There are 11 crystals of three elements to choose from. We want one with a mean nearest-neighbour distance of 2.10 Å, give or take 0.03 Å. Each candidate is calculated in turn with PET-MAD-S 1.6 in UPET 0.3.1. We already know the mean atomic mass of all candidates. Here it is.

| candidate | mean atomic mass (u) |
|---|---|
| In2AsP (Pca2_1) | 84 |
| Ag2Au3Sn (C2/m) | 154 |
| Sc3AlN4 (Pm-3m) | 27 |
| Zn4WO7 (F-43m) | 46 |
| AlBP2 (P-4m2) | 25 |
| TaW4Mo3 (Cmmm) | 151 |
| B5Sb3As8 (Pm) | 64 |
| TiVSi2 (R-3m) | 39 |
| MgGaIn (I-4m2) | 70 |
| ZnCuAu (Imma) | 109 |
| CsRbBr2 (R-3m) | 95 |

A rule of thumb guides the next pick. In earlier results for crystals of three elements, those with a higher mean atomic mass mostly have a larger mean nearest-neighbour distance.

1. TiVSi2 comes first. It gives 2.46 Å.
2. Too high. AlBP2 has a lower mean atomic mass, namely 25 u, so it comes next. It gives 2.12 Å.

That is close enough to 2.10 Å. The search among the crystals ends here.